There are 9 crystals of the CsCl type to choose from. We want one with a Debye temperature of 290.80 K, give or take 10.00 K. Each candidate is calculated in turn with PBE in GPAW. One property is known from the start: the mean atomic mass. The table lists it for every candidate.

```
candidate  mean atomic mass (u)
LuHg                      187.8
CsI                       129.9
LiMg                       15.6
AlCo                       43.0
LiPd                       56.7
NiB                        34.8
AlNi                       42.8
NbW                       138.4
YAu                       142.9
```

Among crystals of the CsCl type, a higher mean atomic mass mostly goes with a lower Debye temperature, according to earlier results. The search uses this to pick the next candidate.

First up is NiB, with a Debye temperature of 495.55 K.

To bring the value down, we need a higher mean atomic mass. CsI has 129.9 u and gives 101.54 K.

The result is below the target. We turn to a crystal with a lower mean atomic mass: LiPd, at 56.7 u. Its result is 286.25 K.

That does it. LiPd gives 286.25 K, within range of 290.80 K.